Among 8 crystals of space group I4/mcm that contain selenium, we look for one with a lattice parameter a of 8.283 Å, within 0.030 Å, calculating each candidate separately with PBE in VASP.

The known values of the mean atomic mass for all candidates are as follows.

| candidate | mean atomic mass (u) |
|---|---|
| GaTlSe2 | 108 |
| TlSe | 142 |
| InTlSe2 | 119 |
| MgPbSe2 | 97 |
| BaTm2NiSe5 | 103 |
| InSe | 97 |
| CaOsSe3 | 93 |
| CdPbSe2 | 119 |

Within crystals of space group I4/mcm that contain selenium, those with a higher mean atomic mass have mostly shown a larger lattice parameter a in earlier results, and this guides the search. First in line is CaOsSe3, with a calculated value of 6.336 Å. The result lies below the target. The next candidate therefore has a higher mean atomic mass: TlSe, at 142 u, which gives 8.254 Å. This crystal meets the target within the tolerance, which ends the search after two runs.